Which of 15 crystals that contain zinc has a band gap of 2.53 eV, within 0.08 eV? We answer this by calculating the band gap with LDA in Quantum ESPRESSO 7.5, one candidate after the other. The crystal structures were relaxed beforehand with r2SCAN, a different method from the one used for these values. The table below lists the mean atomic mass of each candidate, which is already known.

```
candidate    structure  mean atomic mass (u)
Zn2CdHg3Se6       P3m1                 109.9
HgZnTe2            R3m                 130.3
Mg2Zn2SeS3        Pmm2                  44.3
MgZnGeSb2        P-6m2                  81.2
Zn5SeS4           Imm2                  53.4
Zn6Te5Se          P31m                  92.4
CaZn2Sb2         P-3m1                  82.9
ZnAlSbTe           R3m                  85.4
SrZn2Sb2         P-3m1                  92.4
ZnPtTeSe        P4/mmm                 116.8
Zn4SeS3           Pmm2                  54.6
Zn7CdO8           P3m1                  43.6
ZnCd3Pb2Se6     P4/mmm                 107.6
Zn4Te3Se         I-42m                  90.4
Zn2BeS3           P3m1                  39.3
```

In earlier results for crystals that contain zinc, the band gap has mostly been smaller where the mean atomic mass is higher, so the mean atomic mass serves as a guide for picking candidates. Our first calculation, for Zn2CdHg3Se6, gives a band gap of 0.00 eV. That is too low, so the next candidate has a lower mean atomic mass: Zn2BeS3, with 39.3 u. It gives 2.56 eV. This crystal therefore meets the target of 2.53 eV, and the search is complete after two runs.